The question is which of 10 crystals of four elements has a formation energy of -1.248 eV/atom, to within 0.100 eV/atom. We answer it with MACE-MPA-0 calculations in MACE 0.3.16, one candidate at a time.

For each candidate, the mean nearest-neighbour distance is known from earlier calculations and appears in the table below.

```
candidate,structure,mean nearest-neighbour distance (Å)
CoNi2Cu4Pt,P4/mmm,2.55
La2Ti2TeO5,P4/mmm,2.24
ZrNb5CN5,P4mm,2.20
HfTi2Pb3O9,Pmm2,2.04
BaSrAg4O4,C2,2.19
Ta3NbAl4O16,Immm,1.96
Ta2Nb2CN3,P3m1,2.20
B8Sb4As3P,I-4m2,2.12
LuYInNi2,Amm2,2.64
Ti3Ta3Al2C4,P3m1,2.26
```

In earlier results for crystals of four elements, the formation energy is mostly higher where the mean nearest-neighbour distance is larger. This guides which candidate we examine next.

We start with ZrNb5CN5, whose formation energy comes out at -1.024 eV/atom. Since the result is too high, the next candidate has a smaller mean nearest-neighbour distance. For BaSrAg4O4 (2.19 Å), we obtain -1.240 eV/atom. With this result, the search finds the crystal that matches the target of -1.248 eV/atom.